Which of the nitrogen-doped crystals has the wanted gap between filled and empty levels

The search covers 9 nitrogen-doped crystals and seeks a gap between filled and empty levels of 0.609 eV, within 0.030 eV. Each step is one PBEsol calculation in VASP.

From earlier calculations, the candidates have the following changes in volume per atom:

| candidate | crystal structure | defect | change in volume (%) |
|---|---|---|---|
| ZrTiO4 | C2/m | N-doped, cell of 36 atoms | 0.3 |
| La2TaNbO8 | C2 | N-doped, cell of 24 atoms | 0.4 |
| ZrHfSi2O8 | I-4 | N-doped, cell of 24 atoms | 0.8 |
| TiSiC2 | P6_3mc | N-doped, cell of 32 atoms | -0.5 |
| Nb2O5 | Pbam | N-doped, cell of 28 atoms | 5.8 |
| AlInO3 | R-3 | N-doped, cell of 40 atoms | 0.6 |
| Ca3SiO5 | R3m | N-doped, cell of 27 atoms | 0.5 |
| La2O3 | C2/m | N-doped, −1% biaxial strain in the (11-20) plane, cell of 30 atoms | 0.5 |
| C | I4_1/amd | N-doped, −1% biaxial strain in the (001) plane, cell of 32 atoms | 0.4 |

For nitrogen-doped crystals, a larger change in volume per atom has mostly gone with a larger gap between filled and empty levels in earlier results, and the choice follows this.

The search starts with N-doped La2TaNbO8, which gives 0.494 eV. To raise the result, the next crystal has a larger change in volume per atom: N-doped ZrHfSi2O8, 0.8 %, giving 0.895 eV. The value exceeds the target, so the choice moves to a smaller change in volume per atom. N-doped Ca3SiO5 (0.5 %) gives 0.000 eV. The value falls short of the target, so the choice moves to a larger change in volume per atom. N-doped AlInO3 (0.6 %) gives 0.616 eV. This matches the target of 0.609 eV, so this crystal is the one sought. The search ends after four runs.